# Search over biaxial strain in the (100) plane for a target mean nearest-neighbour distance of HfSiSe (P4/nmm)

Target: a mean nearest-neighbour distance of 2.6747 Å (within 0.0010 Å) for HfSiSe (P4/nmm). The biaxial strain in the (100) plane is varied and each setting is calculated with PET-OMat-S in UPET. The entries for this crystal cover -1, 0, +1 and +2 % and no other settings.

First run: 0 %, giving 2.6787 Å. So far the value is too high. It is known that stretching a crystal usually moves its atoms apart. Accordingly -1 % is tried next and yields 2.6715 Å. Neither -1 % nor 0 %, two neighbouring settings, gives a result within the tolerance, although the target of 2.6747 Å lies between them. Setting -1 % is closer, with 2.6715 Å. The target would be reached at about -0.6 % on a straight line between the two.